Among 16 point defects in crystals that contain mercury, we search for one with a change in volume per atom of -1.9 %, within 0.2 %. Candidates are calculated one at a time with SevenNet-0 in SevenNet.

Earlier calculations provide the distances to the site's neighbours below for the candidates.

\begin{tabular}{lrrr}
\hline
candidate & crystal structure & defect & mean distance to neighbours (Å) \\
\hline
Mg4ZnHgSe2S4 & Cm & N-doped, cell of 24 atoms & 2.06 \\
MgZn2HgS4 & P3m1 & Sb-doped, cell of 32 atoms & 2.67 \\
Mg3ZnHg2S6 & P3m1 & Li-doped, cell of 36 atoms & 2.41 \\
HgTe & zinc blende & 12.5\% I & 3.18 \\
GaInHgTe4 & I-4 & Si-doped, cell of 35 atoms & 2.61 \\
Cd4HgS5 & R3m & N-doped, cell of 30 atoms & 2.21 \\
ZnHgC2O6 & R-3 & Bi-doped, cell of 40 atoms & 2.41 \\
CdHg5S6 & Pm & 20\% Al & 2.35 \\
Zn3HgTe4 & P3m1 & 16.7\% Al & 2.72 \\
Hg4Pt & Im-3m & 25\% Mg & 2.65 \\
Zn2Cd3HgS6 & Cm & Mg-doped, cell of 36 atoms & 2.46 \\
HgS & zinc blende & Cl-doped, cell of 32 atoms & 2.95 \\
CdHgTeSe & P3m1 & Al-doped, cell of 36 atoms & 2.60 \\
ZnHgS2 & P3m1 & Li-doped, cell of 36 atoms & 2.39 \\
Cd3Hg3SeS5 & P3m1 & 6.67\% Bi & 2.81 \\
MgHgSe2 & P3m1 & 5.56\% Sb & 2.78 \\
\hline
\end{tabular}

Earlier results for point defects in crystals that contain mercury show that those with a larger distance to the site's neighbours mostly have a larger change in volume per atom, which guides the choice.

First, Li-doped Mg3ZnHg2S6 is calculated: -1.4 %.

This is too high, so a crystal with a smaller distance to the site's neighbours is next: CdHg5S6 with 20% Al, at 2.35 Å. It gives -3.5 %.

To raise the result, Li-doped ZnHgS2 is chosen for its larger distance to the site's neighbours of 2.39 Å. It gives -1.8 %.

This lies within tolerance, so this crystal is the one sought.